### Finding the pressure at which ScZnTlC2 (P-4m2) reaches a target volume per atom

To find the pressure that brings the volume per atom of ScZnTlC2 (P-4m2) to 14.1 Å³ (tolerance 0.2 Å³), we ran a series of PBE calculations in VASP 6.6.1. Within this study, runs can be made at 0, 5, 10, 15 and 20 GPa and at no other setting.

Our initial setting of 5 GPa gives 16.0 Å³.
At this stage the result was too high. It is known that pressure lowers the volume per atom, so 15 GPa was chosen next, giving 14.6 Å³.
At 20 GPa, the setting closest to the linear estimate of 18.6 GPa, the result is 14.1 Å³.
Since this result is within the tolerance, no further runs were needed. In total, the search took three runs.